## Looking through crystals that contain magnesium for the right longitudinal speed of sound

Among 11 crystals that contain magnesium, we looked for a crystal whose longitudinal speed of sound came to 7.914 km/s, to within 0.200 km/s, running PET-OMat-S in UPET 0.3.1 for one candidate at a time.

Earlier calculations had already given us the mean nearest-neighbour distance of all the candidates. They are listed here.

| candidate | structure | mean nearest-neighbour distance (Å) |
|---|---|---|
| Mg2SnS3 | P-3m1 | 2.69 |
| Mg3Zn5Cd2Te10 | Pm | 2.73 |
| MgMn6Al2GaAs3 | P-6m2 | 2.56 |
| Mg4CdO5 | I-4m2 | 2.02 |
| Mg3Zn3Ga4N8 | C2 | 2.00 |
| Mg3Sb2 | P-3m1 | 2.90 |
| Mg3BeO4 | I-42m | 1.81 |
| MgCdHgTe3 | P3m1 | 2.85 |
| CaMgGaAgSe4 | I-4 | 2.55 |
| MgHgTeSe | P4/mmm | 2.93 |
| MgZnCd2Te3Se | Pm | 2.68 |

Earlier results for crystals that contain magnesium showed that those with a larger mean nearest-neighbour distance mostly had a lower longitudinal speed of sound. We used that to guide the choice.

The search began with Mg3Zn5Cd2Te10, at 3.494 km/s. It was too low, so we went for a crystal with a smaller mean nearest-neighbour distance. That was Mg3Zn3Ga4N8, at 2.00 Å, and it came out at 5.454 km/s. The value was too low. Next came Mg3BeO4, a crystal with a smaller mean nearest-neighbour distance (1.81 Å), and it gave 8.945 km/s. Here is how this one ended. We were aiming for 7.914 km/s, and by then the results and the search rule had narrowed the mean nearest-neighbour distance to the range from 1.81 Å to 2.00 Å. None of the candidates still untried fell inside it, so the search stopped. The closest value came from Mg3BeO4, with 8.945 km/s.